### Finding a crystal with a given band gap among crystals of space group P31m

We have 11 crystals of space group P31m. We look for one with a band gap of 1.30 eV, within 0.10 eV. Each candidate is calculated separately with PBE, using Quantum ESPRESSO 7.5. From earlier calculations, each candidate has a known volume per atom. The table gives them.

| candidate | volume per atom (Å³) |
|---|---|
| PdReAs | 15.69 |
| Al5GaN6 | 10.83 |
| Mg2Zn3CdO6 | 12.93 |
| MgZn3Cd2O6 | 13.73 |
| Zn5BeO6 | 11.25 |
| TaNbN2 | 11.54 |
| ScAl5N6 | 11.19 |
| Si5PbC6 | 11.57 |
| HfAlN | 13.49 |
| PtBi2 | 27.09 |
| Cd2BiPTe6 | 31.68 |

Earlier results for crystals of space group P31m show that those with a larger volume per atom mostly have a smaller band gap. We use this to choose the next candidate.

The first candidate is PtBi2. Its band gap comes out as 0.00 eV. We are too low. A crystal with a smaller volume per atom should help. PdReAs has 15.69 Å³ and gives 0.00 eV. The value is below the target. The next candidate should have a smaller volume per atom. We take Al5GaN6, whose volume per atom is 10.83 Å³. The result is 3.62 eV. A straight line through the last two results puts the target at a volume per atom of about 13.94 Å³. Of the crystals left, MgZn3Cd2O6 comes nearest, with 13.73 Å³. It gives 0.69 eV. Draw a straight line through the last two points. It meets the target near a volume per atom of 13.13 Å³. The closest remaining candidate is Mg2Zn3CdO6 (12.93 Å³). The result is 1.24 eV. This crystal is the one we were looking for.